Crystals that contain aluminium selected by density

Calculations with PET-MAD-S 1.6 in UPET 0.3.1, carried out for one candidate at a time, are used to find which of 10 crystals that contain aluminium has a density of 2.9 g/cm³ within 0.1 g/cm³. For each candidate, the mean atomic mass is available in advance:

| candidate | mean atomic mass (u) |
|---|---|
| Al4CuPt (I422) | 61.1 |
| Al2Ga2SbAs3 (R3m) | 67.5 |
| Al2Ga4SbP5 (Pm) | 50.8 |
| AlSb (I-4m2) | 74.4 |
| Al2CuAg (P-3m1) | 56.3 |
| Al5InSb2As4 (Pm) | 66.1 |
| Al4SbP3 (R3m) | 40.3 |
| Al3B5As4N4 (Cm) | 30.7 |
| LaAl3 (P6_3/mmc) | 55.0 |
| Al3GaB2P6 (Cm) | 29.8 |

Earlier results for crystals that contain aluminium show that those with a higher mean atomic mass mostly have a higher density. This trend guides the choice of candidates.

The initial calculation, for Al2Ga4SbP5, yields 3.9 g/cm³.

The value lies above the target. The search therefore moves to Al4SbP3, with a lower mean atomic mass of 40.3 u, and obtains 3.0 g/cm³.

This crystal is therefore the one sought, and the search ends.